### Setting the minimum direct gap of B4AsP3 (I-42m) by variation of strain along [001] under uniaxial stress

The strain along [001] under uniaxial stress giving a minimum direct gap of 0.773 eV ± 0.020 eV for B4AsP3 (I-42m) is sought. Runs are made with PBEsol in FLEUR. The available settings are limited to -3, -2, -1 and 0 %.

At 0 %, 1.256 eV is obtained. The first run was made at an end of the available range and gave a value that was too high, so only settings on one side remain. -2 % was run next and gave 0.959 eV. A straight line through the last two runs reaches the target at about -3.3 %. The nearest available setting, -3 %, gives 0.769 eV. This meets the target of 0.773 eV within the tolerance. No further runs were made.

All runs are collected below in the order performed.

| strain (%) | minimum direct gap (eV) |
|---|---|
| 0 | 1.256 |
| -2 | 0.959 |
| -3 | 0.769 |